Using PBEsol in Quantum ESPRESSO, we look for the pressure that brings the minimum optical phonon frequency of K2SiF6 (Fm-3m) to 117.16 cm⁻¹, within 5.00 cm⁻¹. Keep in mind, though, that runs are possible at 0, 3, 6, 9 and 12 GPa and nowhere in between.

First we try 0 GPa. That gives 45.63 cm⁻¹. An extreme setting was tried first, and its value is too low. The search therefore moves to the remaining side, starting with 3 GPa, which yields 91.82 cm⁻¹. The linear estimate from the last two runs is about 4.6 GPa. We take 6 GPa, as close as we can get, which gives 119.14 cm⁻¹. So we have hit the target of 117.16 cm⁻¹ within the tolerance, and it took three runs in total.